To identify, among 12 crystals of space group C2/m that contain platinum, a crystal with a density of states near the Fermi level of 0.98 states/eV per atom to within 0.03 states/eV per atom, PBE calculations in GPAW are carried out for one candidate after another. For each candidate the volume per atom has been computed before, and the results are set out here.

```
candidate   volume per atom (Å³)
Na4PtRuSb4                 25.84
CoNi2Pt                    12.30
Al3Pt                      15.65
CoPt                       13.54
Pt2IrTe6                   25.50
Pt3Te2Se4                  23.45
Cu2Pt                      13.40
Pt2RhTe6                   25.36
AlCu2Pt                    13.58
Fe3Ni2Pt                   12.30
Pt4SiGe                    16.47
TiNi2Pt2Mo                 14.06
```

In earlier results for crystals of space group C2/m that contain platinum, the volumes per atom and densities of states near the Fermi level have mostly moved in opposite directions, a larger volume per atom usually meaning a lower density of states near the Fermi level. The selection follows this pattern.

For Pt4SiGe, the first crystal calculated, the density of states near the Fermi level is 0.26 states/eV per atom.

Being too low, the result points towards a smaller volume per atom. The choice falls on CoNi2Pt (12.30 Å³), which gives 1.27 states/eV per atom.

Joining the last two results by a straight line suggests a volume per atom near 13.50 Å³. Among those left, CoPt (13.54 Å³) is the nearest and gives 0.98 states/eV per atom.

The target of 0.98 states/eV per atom is reached by CoPt, at 0.98 states/eV per atom, after three runs in all.